# Target Fermi velocity for Y (hcp): search over biaxial strain in the (11-20) plane

For Y (hcp), the biaxial strain in the (11-20) plane is varied until the Fermi velocity comes to 2.55 ×10⁵ m/s within 0.01 ×10⁵ m/s. Runs use the unnamed code with PBEsol. Runs are possible only at -1.5, -0.75, 0, +0.75 and +1.5 %.

The search starts at -1.5 % with a result of 2.68 ×10⁵ m/s. Result of the first run, at the edge of the range: too high. The search therefore moves to the only side left and runs 0 %, obtaining 2.59 ×10⁵ m/s. The linear estimate from the last two runs is about +0.67 %. The next run uses the nearest available setting, +0.75 %, and gives 2.55 ×10⁵ m/s. This is within the tolerance, so the search ends.